The question is at which share of Y replaced by Sc the lattice parameter a of YCu (CsCl type) reaches 3.260 Å, within 0.010 Å. We answer it with LDA calculations in SIESTA. The settings we can actually compute are 0, 25, 50, 75 and 100 %, and no others.

At 75 % the result is 3.211 Å. Too low, and with a single point the direction is unclear. A second run at 100 % gives 3.154 Å. A linear estimate through the last two runs points to about 54 %. We run the nearest setting, 50 %, and obtain 3.263 Å. The result matches 3.260 Å within the tolerance, which ends the search after three runs.

All the runs so far appear below, from first to last.

```json
[
  {"share replaced (%)": 75, "a (Å)": 3.211},
  {"share replaced (%)": 100, "a (Å)": 3.154},
  {"share replaced (%)": 50, "a (Å)": 3.263}
]
```